The aim is to find the strain along [110] under uniaxial stress that brings the transverse strain of TiCu (P4/nmm) to 0.230 % with a tolerance of 0.040 %. Calculations are carried out at the r2SCAN level in VASP. The settings considered here are limited to -1.5, -0.75, +0.75 and +1.5 %.

A first run is performed at +1.5 % and gives -0.396 %.

The present value is too low. Because a crystal that is stretched in one direction usually shrinks across it, the appropriate next setting is -0.75 %, and this yields 0.224 %. As this matches 0.230 % within the tolerance, the procedure is complete after two runs.